Which of the crystals that contain copper has the mean nearest-neighbour distance we want?

There are 11 crystals that contain copper to choose from, and the target is a mean nearest-neighbour distance of 2.61 Å, within 0.03 Å. Each candidate gets its own MACE-MPA-0 calculation in MACE 0.3.16. The mean atomic mass of every candidate is already known and is listed below.

\begin{tabular}{lr}
\hline
candidate & mean atomic mass (u) \\
\hline
KCuO (half-Heusler) & 39.55 \\
Cu2ZnSnS4 (I-42m) & 54.93 \\
GaCuS2 (R3m) & 49.35 \\
ZrCu2Au (Heusler) & 103.82 \\
AlNiCu2 (Heusler) & 53.19 \\
Y6FeCu3 (P-6) & 77.99 \\
V7Cu (Im-3m) & 52.52 \\
MgCu4O5 (I-4) & 35.85 \\
Cu3Si (Cu3Au type) & 54.68 \\
ScIn2Cu3O6 (C2/m) & 46.77 \\
Ni2CuSn (F-43m) & 74.91 \\
\hline
\end{tabular}

Guided by earlier results for crystals that contain copper, the search relies on the finding that those with a higher mean atomic mass mostly show a larger mean nearest-neighbour distance.

A calculation for V7Cu opens the search and yields 2.57 Å.

Below the target, then. Next in line is Cu2ZnSnS4, chosen for its higher mean atomic mass of 54.93 u, and it gives 2.34 Å.

The rule of thumb fails for Cu2ZnSnS4, whose result moves away from the target. Something besides mean atomic mass matters, so more candidates follow. To bring the value up, a crystal with a higher mean atomic mass is chosen: Ni2CuSn, at 74.91 u. It gives 2.59 Å.

This is the crystal the search was looking for, found after three runs.